With PBEsol in Quantum ESPRESSO 7.5, the band gap of 14 crystals that contain cadmium is calculated in turn to find one within 0.05 eV of 0.66 eV. The crystal structures come from an earlier relaxation with r2SCAN.

Known values of mean atomic mass for the candidates:

| candidate | structure | mean atomic mass (u) |
|---|---|---|
| Cd3HgSe2S2 | Cm | 95.0 |
| Cd2TeSe | Cm | 107.8 |
| Zn2CdHgS4 | Cm | 71.5 |
| CdSnSe2 | P4/mmm | 97.3 |
| Zn2Cd3Te4Se | I-4m2 | 105.7 |
| HfCdO3 | C2/m | 67.8 |
| ZnCdIN | R3m | 79.7 |
| CdGe2Te3 | P-3m1 | 106.7 |
| MgIn4CdS8 | F-43m | 60.9 |
| CdSnO3 | C2/m | 55.8 |
| GaCdS2Cl | P2/m | 56.3 |
| Zn2CdHgS4 | P3m1 | 71.5 |
| Cd8TeSe3S4 | P3m1 | 87.0 |
| ScCdS2Cl | P2/m | 51.4 |

Among crystals that contain cadmium, a higher mean atomic mass mostly goes with lower values of band gap, according to earlier results. The search uses this.

The first result, for CdSnO3, is 0.75 eV.

The value is too high, so GaCdS2Cl is tried next for its higher mean atomic mass of 56.3 u. It gives 0.63 eV.

This is the crystal that was looked for, and the search ends.